The target is a density of 3.83 g/cm³ for NbSi5C6 (P3m1), with a tolerance of 0.01 g/cm³. We vary the biaxial strain in the (0001) plane and compute each setting with PBEsol in GPAW 26.7.0. We restrict the calculations to the settings -1.6, -0.8, 0, +0.8 and +1.6 %, since the setup admits no others.

Starting at -0.8 %, we find 3.91 g/cm³. So far the value is too high. We know that stretching a crystal usually lowers its density. The next run therefore uses +0.8 % and returns 3.80 g/cm³.

The last two runs define a line that meets the target at roughly +0.36 %. We take the nearest setting, 0 %, and get 3.85 g/cm³. The search ends without a match. Settings 0 % and +0.8 % sit next to each other and their results enclose 3.83 g/cm³, yet both miss the tolerance. The nearer one is 0 % at 3.85 g/cm³. Interpolating linearly between them gives roughly +0.32 %.